The search covers 13 crystals that contain oxygen and looks for a mean nearest-neighbour distance of 2.148 Å, allowing 0.010 Å. Candidates are calculated singly with PET-OMat-S, using UPET.

The mean atomic mass of every candidate is already known and is listed in the table below.

```
candidate   structure  mean atomic mass (u)
LuFeNiO4          R3m                    51
Ag2O        CdI2 type                    77
SrGaCO2        P4/mmm                    40
BaCaMn2O6       Fm-3m                    38
GaIn2Cu3O6       C2/m                    49
TiV2WO8          P2/m                    38
MgMnO2            R3m                    28
HfNbO4           Cmmm                    56
KHf2BiO6         Amm2                    70
TiSiO4           Pmmm                    23
BaSc2HfO6      P4/mmm                    50
TiTaPb2O6        Pmm2                    74
Li2CrO3            Cc                    19
```

For crystals that contain oxygen, a higher mean atomic mass has mostly been found together with a larger mean nearest-neighbour distance in earlier results. The search uses this to decide which candidate to calculate next.

1. Starting the search, Ag2O is calculated first and gives 2.339 Å.
2. With the last result too high, BaSc2HfO6 is chosen next for its lower mean atomic mass of 50 u. Its calculation gives 2.152 Å.

The result matches the target of 2.148 Å within the tolerance, so the search stops with this crystal.